**Exercise: choosing from crystals of three elements by effective electron mass**

The exercise asked which of 8 crystals of three elements had an effective electron mass of 0.606 mₑ, within 0.020 mₑ. The effective electron mass was calculated with GLLB-SC in GPAW 26.7.0, one candidate at a time. The structures used here had first been relaxed with a different method, PBE.

Before the search, we gathered the band gap of each candidate from earlier calculations:

```
candidate                  band gap (eV)
MgSiP2 (I-42d)                     2.527
ZrSi7C8 (P3m1)                     1.480
AlIn2P3 (I-4m2)                    2.205
Ga3InO6 (Cm)                       3.761
CaSnO3 (cubic perovskite)          3.523
CaAlF5 (C2/c)                     12.939
Si3Ge3N8 (R3)                      4.519
MgCd3S4 (P-43m)                    3.075
```

For crystals of three elements, earlier results indicated that a larger band gap mostly went with a larger effective electron mass. We used this to choose among the candidates.

Starting with AlIn2P3, we found an effective electron mass of 0.137 mₑ. The last value fell short of the target, so CaAlF5, with its larger band gap of 12.939 eV, was calculated next, giving 0.641 mₑ. The last value exceeded the target, so Si3Ge3N8, with its smaller band gap of 4.519 eV, was calculated next, giving 0.330 mₑ. The search was closed after three runs. Based on what had been computed and on the rule that steered the choice of candidates, a band gap between 4.519 eV and 12.939 eV was expected for the wanted crystal. No untried candidate fell between those bounds. The result nearest to the goal was 0.641 mₑ, obtained for CaAlF5.